Screening crystals that contain beryllium for a set formation energy

Here we ask which of 14 crystals that contain beryllium comes within 0.1000 eV/atom of a formation energy of -0.6230 eV/atom. Calculations with LDA in GPAW are run for one candidate after another. Earlier calculations provide the mean nearest-neighbour distance of every candidate, as listed here.

```
candidate	structure	mean nearest-neighbour distance (Å)
BeGeAs2	R3m	2.2757
MgBeO2	P3m1	1.7066
ZnBe2CdO4	Pm	1.7323
BeSnS2	P3m1	2.2431
Be2SiSnN4	Ama2	1.7692
Ta3Be2	P4/mbm	2.3359
Be2CuAs2	P-3m1	2.2724
BeCd2Se3	I-4m2	2.4244
BeGeBi2	R3m	2.5505
BeSnAs2	R3m	2.3554
VBeFe2	Heusler	2.3299
Zn3BeS4	P3m1	2.2117
BeO	zinc blende	1.6380
TaBeSi	P6_3/mmc	2.2802
```

We can use what earlier results tell us about crystals that contain beryllium. In these, the ones with a larger mean nearest-neighbour distance mostly also have a higher formation energy, and this steers the search. We begin with TaBeSi, which gives -0.3209 eV/atom. We are too high, which points to a crystal with a smaller mean nearest-neighbour distance. With 2.2117 Å, Zn3BeS4 fits, and it gives -0.9496 eV/atom. From a straight line through the previous two results, the target should sit at a mean nearest-neighbour distance near 2.2473 Å. The best match left is BeSnS2, whose mean nearest-neighbour distance is 2.2431 Å, and it gives -0.6609 eV/atom. So this crystal is the one we were searching for, and we can stop here.